For TiMoN2 (P6_3/mmc), the biaxial strain in the (0001) plane giving a density of states near the Fermi level of 0.36 states/eV per atom (within 0.01 states/eV per atom) is determined by PBE+rVV10L calculations in VASP 6.6.1. Structural relaxation preceded these calculations and was done with LDA. Calculations are available only at -2, -1, 0, +1 and +2 %.

We start at +2 % and obtain 0.46 states/eV per atom. With the value of the first run too high at the extreme setting, the search can proceed in one direction only. It continues with +1 %, giving 0.43 states/eV per atom.

Fitting a straight line to the last two runs puts the target near -1.3 %. At -1 %, the nearest available setting, the result is 0.36 states/eV per atom. With the target of 0.36 states/eV per atom met within tolerance, no further run is needed. The search took three runs.